Using UPET 0.3.1 with PET-OMat-S, we vary the strain along [010] under uniaxial stress for FeCoNi (Imm2) until its mean nearest-neighbour distance comes to 2.474 Å, within 0.001 Å. Runs are possible only at -1, -0.5, 0, +0.5 and +1 %, so the answer is limited to these settings.

A first run at 0 % yields 2.485 Å.

The first value is too high, and one point gives no direction. The run at +1 % returns 2.474 Å.

This is within the tolerance, so the search stops here.